## Search over biaxial strain in its plane for a chosen mean nearest-neighbour distance of Nb2Se3S (single layer)

At what biaxial strain in its plane does the mean nearest-neighbour distance of Nb2Se3S (single layer) come to 2.532 Å within 0.001 Å? I determined this with PET-MAD-S 1.6 calculations in UPET 0.3.1. The available runs cover 0, +0.75, +1.5 and +2.25 % and nothing in between.

Starting at 0 %, I obtain 2.528 Å. With the value too low, I used what is known from physics: stretching a crystal usually moves its atoms apart. That pointed me to +1.5 %, and the run gave 2.540 Å. From a straight line through the last two runs I expect the target near +0.50 %, so I go to +0.75 %, the closest available. The result is 2.534 Å. This search has no successful setting. Between the neighbouring settings 0 % and +0.75 % the result passes the target of 2.532 Å, but neither run lands within the tolerance. I record +0.75 %, at 2.534 Å, as the closest. A straight line between the two results crosses the target at about +0.50 %.